### Locating the thickness of a film with (111) faces at which BaF2 (fluorite) reaches a set ionisation energy

For BaF2 (fluorite), we look for the thickness of a film with (111) faces at which the ionisation energy equals 6.915 eV to within 0.009 eV. Each run uses WC in SIESTA. The available runs cover 3.6, 7.2, 10.9 and 14.5 Å and no other settings.

The first run, at 3.6 Å, gives 6.772 eV.

Run one was made at the edge of the available settings. Its value was too low, which leaves settings on one side only. Setting 7.2 Å comes next and gives 6.921 eV.

That meets the target of 6.915 eV within the tolerance. The search ends after two runs.